# Screening films that contain lead for a chosen band gap

Which of 11 films that contain lead has a band gap of 1.30 eV, within 0.10 eV? To answer this, the band gap was calculated one candidate at a time using r2SCAN in the unnamed plane-wave code.

The following table summarises the mean nearest-neighbour distance of each candidate as known from earlier calculations.

```
candidate         crystal structure                     film  mean nearest-neighbour distance (Å)
ThPb(11-20)                    R-3m                    7.0 Å                               3.3091
SnPbTeS(11-20)                  R3m                    6.6 Å                               2.7171
Ti3Pb2O8(110)                  C2/m                    5.3 Å                               1.9192
Hg2Pb3Te5(11-20)                  –  11 Å, Hg at the surface                               3.0209
ZnPbO2(010)                  P2_1/m                    5.5 Å                               1.9192
NaPb3(111)               Cu3Au type                   16.8 Å                               3.3321
PbTe(11-20)                       –  11 Å, Pb at the surface                               3.1500
Pb7Se2S5(100)                  C2/m                    8.2 Å                               2.7408
SnPbSe2(11-20)                 R-3m                   13.0 Å                               2.8005
MgPb(11-20)                    R-3m                    8.9 Å                               3.0539
SnPbO3(110)                    Cmcm                    9.3 Å                               2.0905
```

The choice of candidates was guided by earlier results for films that contain lead, which show that those with a larger mean nearest-neighbour distance mostly have a smaller band gap.

The first candidate is ThPb(11-20), whose band gap comes out as 0.00 eV. As this is too low, a crystal with a smaller mean nearest-neighbour distance was needed, so SnPbTeS(11-20) (mean nearest-neighbour distance of 2.7171 Å) came next and gave 0.57 eV. The value is below the target, so the search moves to a candidate with a smaller mean nearest-neighbour distance. This is Ti3Pb2O8(110), whose mean nearest-neighbour distance is 1.9192 Å, and it gives 3.11 eV. Since the result is too high, I chose a crystal with a larger mean nearest-neighbour distance next, namely SnPbO3(110) (2.0905 Å), and it gives 2.10 eV. This brings the search to an end without a result. The computed values and the rule behind the search point to a mean nearest-neighbour distance from 2.0905 Å to 2.7171 Å for the crystal we want, and the list of untried candidates contains nothing in that window. The closest we came was SnPbTeS(11-20), at 0.57 eV.